Search over strain along [0001] under uniaxial stress for a target mean nearest-neighbour distance in BaTiO3 (R3m)

This section describes a search for the strain along [0001] under uniaxial stress that brings the mean nearest-neighbour distance of BaTiO3 (R3m) to 2.0543 Å, within a tolerance of 0.0007 Å. All runs used PET-MAD-S 1.6 in UPET. The setting can take only the values -3, -1.5, 0, +1.5 and +3 %, and no other values were available for the calculations.

The search begins at 0 %, with a result of 2.0499 Å. The result is too low, but with only one point the direction of change is unknown. A second run at -1.5 % gives 2.0531 Å. This moved toward the target but fell short of it. Going further, to -3 %, gives 2.0565 Å. None of the settings reaches the target of 2.0543 Å within the tolerance. It lies between the results for the neighbours -3 % and -1.5 %. Of these, -1.5 % is closer, giving 2.0531 Å, and a straight line between the two results reaches the target at about -2.0 %.